### Choosing the strain along [110] under uniaxial stress for a target mean nearest-neighbour distance in Pt (fcc)

We want to know at what strain along [110] under uniaxial stress the mean nearest-neighbour distance of Pt (fcc) comes to 2.739 Å, give or take 0.001 Å. To find out, we run LDA in SIESTA. The available settings are 0, +1.5, +3 and +4.5 %. Nothing in between can be computed.

At 0 %, our first calculation gives 2.748 Å. The first run used the setting at one end of the range, and its result was already too high. That leaves only the settings on one side, so the next run uses +1.5 %, which gives 2.739 Å. That falls within the tolerance, so the search is finished.